Matching a set band gap: survey of crystals that contain indium

We require a crystal, from 9 crystals that contain indium, whose band gap is 3.00 eV (tolerance 0.10 eV). Each candidate is calculated in turn with SIESTA at the optB88-vdW level. Before these calculations, all structures had been relaxed using PBEsol. Known values of mean atomic mass for the candidates are as follows.

| candidate | structure | mean atomic mass (u) |
|---|---|---|
| Sc3Ga2InN6 | P3m1 | 39.4 |
| GaInSbAs | P3m1 | 95.3 |
| GaIn3O6 | Pm | 51.0 |
| Ga2InBi3N6 | P3m1 | 80.4 |
| ScInO3 | R32 | 41.6 |
| Al3Ga2InAs6 | Cm | 65.4 |
| LaInO3 | R-3c | 60.3 |
| GaIn3Bi4 | I-42m | 156.3 |
| YScInN3 | P3m1 | 48.5 |

For crystals that contain indium, previous results indicate that the band gap is mostly smaller where the mean atomic mass is higher. The choice of the next candidate follows this trend.

GaIn3Bi4 was calculated first and gives 0.00 eV.

Next comes Al3Ga2InAs6, chosen for its lower mean atomic mass of 65.4 u because the last result was too low, and it yields 0.87 eV.

This is below the target, so a crystal with a lower mean atomic mass was chosen next: ScInO3, whose mean atomic mass is 41.6 u. It gives 2.97 eV.

This crystal meets the requirement, and no further candidates need checking.